Finding the biaxial strain in the (0001) plane that gives GeSb2Te4 (R3m) a chosen mean nearest-neighbour distance

For GeSb2Te4 (R3m), the mean nearest-neighbour distance is to reach 2.948 Å, within 0.002 Å. The biaxial strain in the (0001) plane needed for this is found with r2SCAN+rVV10 calculations in the unnamed code. Runs are available only at -2, -1, 0, +1 and +2 %.

The first run, at 0 %, gives 2.962 Å.

The result so far is too high. Since stretching a crystal usually moves its atoms apart, the next setting is -2 %. It gives 2.942 Å.

By a linear estimate from the last two runs, the target lies at about -1.4 %. The next run is at -1 %, the closest setting. It gives 2.952 Å.

Between -2 % and -1 % there is no further setting. The target of 2.948 Å falls between their results, but neither lies within the tolerance. So the search stops here. The closer one is -1 %, giving 2.952 Å. A linear estimate places the target at about -1.4 %.

The following table gives every run in this section, in the order in which it was carried out.

```
strain (%),mean nearest-neighbour distance (Å)
0,2.962
-2,2.942
-1,2.952
```